Solution: picking one of the crystals that contain tin with a set band gap

From 10 crystals that contain tin, find one with a band gap of 5.09 eV, to within 0.20 eV. Candidates are calculated singly with HSE06+D3(BJ) in the unnamed plane-wave code. The mean atomic mass of each candidate is already known:

```
candidate         structure  mean atomic mass (u)
SnO2              CdI2 type                 50.24
SnS2               P6_3/mmc                 60.94
SnF4                   C2/c                 38.94
Sn4TeS7                Fmm2                 68.91
SnS2                   R-3m                 60.94
SnH9C3I              P2_1/m                 20.77
SnAs2H22C16Br6F2        P-1                 20.41
Sn3SeS5                  R3                 66.16
SnS2               P4_2/nmc                 60.94
SnS2              CdI2 type                 60.94
```

Since earlier results for crystals that contain tin mostly pair a higher mean atomic mass with a smaller band gap, this trend directs the search.

Candidate one, Sn3SeS5, has a band gap of 1.97 eV. That is too low, so a crystal with a lower mean atomic mass comes next: SnH9C3I, with a mean atomic mass of 20.77 u. It gives 5.00 eV. Here the crystal meets the target of 5.09 eV, and no further candidates need checking.